Control of volume per atom in TiB (Pnma) by biaxial strain in the (001) plane

The objective is a volume per atom of 10.92 Å³ for TiB (Pnma), to within 0.03 Å³, by adjusting the biaxial strain in the (001) plane. Each run is a PET-MAD-S 1.6 calculation in UPET. Calculations are available only at the following settings: -2, -1, 0, +1 and +2 %.

At 0 %, the initial run gives 10.64 Å³. At this stage the result is too low. It is known that stretching a crystal usually gives it more volume. The search therefore moves to +1 %, where the value is 10.81 Å³. Drawing a straight line through the two most recent results gives an estimate of about +1.6 %. At +2 %, the nearest setting available, the value is 10.98 Å³. The search ends without a setting that satisfies the tolerance. Between the adjacent settings +1 % and +2 % the result crosses 10.92 Å³, but neither value is close enough. Of the two, +2 % comes closest with 10.98 Å³. Interpolating linearly, the target would be reached at about +1.6 %.